The aim is to identify which of 9 crystals that contain manganese has a mean nearest-neighbour distance of 2.26 Å, to within 0.03 Å. The mean nearest-neighbour distance is calculated with PBE in VASP, one candidate at a time. The table below gives the mean atomic mass of the candidates, known before the search begins.

| candidate | structure | mean atomic mass (u) |
|---|---|---|
| MnFeNi4Pd2 | P-4m2 | 70 |
| V3MnAg2O8 | R3m | 39 |
| MnO | I-4m2 | 35 |
| TaMnSi4 | C2/m | 58 |
| MnFeSn4 | I422 | 98 |
| MnHgS2 | P3m1 | 80 |
| MnNiBi2 | P-3m1 | 133 |
| Mn2FeCuSb2 | R3m | 79 |
| MnCoP | Pnma | 48 |

As earlier results for crystals that contain manganese show, those with a higher mean atomic mass mostly have a larger mean nearest-neighbour distance as well, and this relationship informs the order in which candidates are examined.

The calculation for V3MnAg2O8, taken first, gives 1.99 Å. To raise the result, a candidate with a higher mean atomic mass is selected, namely MnFeNi4Pd2 (70 u). It yields 2.59 Å. The result is above the target, which points to a crystal with a lower mean atomic mass. For MnCoP, with a mean atomic mass of 48 u, the value obtained is 2.26 Å. The result matches the target of 2.26 Å within the tolerance, so this crystal is identified as the one sought.